## Screening crystals that contain bromine by effective hole mass

This section searches 9 crystals that contain bromine for an effective hole mass of 0.121 mₑ within 0.030 mₑ. Each candidate is calculated in turn with PBEsol in VASP.

For each candidate, the minimum direct gap is already known from earlier calculations:

| candidate | minimum direct gap (eV) |
|---|---|
| Cs2Ge2Br3Cl3 (Cm) | 0.74 |
| Cs2Pb2Br3F3 (Pmm2) | 2.84 |
| Cu3AgBr4 (P-43m) | 0.38 |
| Cs2PdBr3Cl (Amm2) | 1.47 |
| CuBr (wurtzite) | 0.47 |
| Cs2CdPbBr6 (Fm-3m) | 2.50 |
| Rb2CaSnIBr5 (Pmmm) | 1.00 |
| RbPbBr3 (cubic perovskite) | 1.43 |
| CaBr2 (Pnnm) | 4.50 |

For crystals that contain bromine, earlier results link a larger minimum direct gap to a mostly larger effective hole mass, and the search relies on this link. We begin with Cs2Ge2Br3Cl3, which gives 0.082 mₑ. Since the result is too low, the next candidate has a larger minimum direct gap. We choose Rb2CaSnIBr5 (1.00 eV) and obtain 0.139 mₑ. The value lies within the tolerance, so this is the crystal in question and no further candidates need checking.